A search of films that contain antimony for a given surface energy

Which of the 10 films that contain antimony has a surface energy of 0.75 J/m²? A result within 0.01 J/m² is accepted, and the surface energy is obtained for each candidate separately from r2SCAN calculations in VASP 6.6.1. The table below lists the mean nearest-neighbour distance of the candidates, taken from earlier calculations.

```
candidate            crystal structure    film  mean nearest-neighbour distance (Å)
Al5GaSb6(010)                       Cm  19.8 Å                                 2.66
GaSb(110)                  zinc blende   6.5 Å                                 2.65
ZnAlSbTe(11-20)                    R3m   8.7 Å                                 2.62
NaMgSb(100)                     P4/nmm  11.5 Å                                 2.92
GeSnSb2Te5(010)                     Cm  12.4 Å                                 2.81
AlInSbP(11-20)                     R3m   8.6 Å                                 2.47
BSbO4(100)                         I-4  12.0 Å                                 1.52
LaZnSbO(100)                    P4/nmm   4.2 Å                                 2.42
GaIn2Sb2As(11-20)                 P3m1   8.8 Å                                 2.65
Ga2In3Sb2As3(11-20)                R3m   6.5 Å                                 2.59
```

The selection is guided by earlier results for films that contain antimony, in which a larger mean nearest-neighbour distance mostly accompanies a lower surface energy.

The first candidate is AlInSbP(11-20), and its surface energy is found to be 0.63 J/m². A value below the target calls for a crystal with a smaller mean nearest-neighbour distance. The choice falls on LaZnSbO(100) (2.42 Å), which yields 0.66 J/m². As the result is too low, BSbO4(100) is taken next, its mean nearest-neighbour distance of 1.52 Å being smaller. The calculation gives 1.25 J/m². On the basis of the results obtained and the rule used to guide the search, the required crystal is expected to have a mean nearest-neighbour distance between 1.52 Å and 2.42 Å. None of the candidates not yet calculated falls within this interval. The closest value found is that of LaZnSbO(100), 0.66 J/m², and the search is therefore ended after three runs.